# Finding the biaxial strain in the (001) plane that sets the density of InBAs2 (P-4m2)

We look for the biaxial strain in the (001) plane at which InBAs2 (P-4m2) has a density of 5.420 g/cm³, within 0.020 g/cm³. The runs use r2SCAN in VASP 6.6.1. We can only run the calculations at 0, +1.5, +3 and +4.5 %.

First run: 0 %, giving 5.622 g/cm³.

Because stretching a crystal usually lowers its density, a result that is too high calls for a move toward +3 %. That run gives 5.412 g/cm³.

This lies within the tolerance of the target. The search took two runs.

For exactly 5.420 g/cm³, interpolation gives about +2.89 %.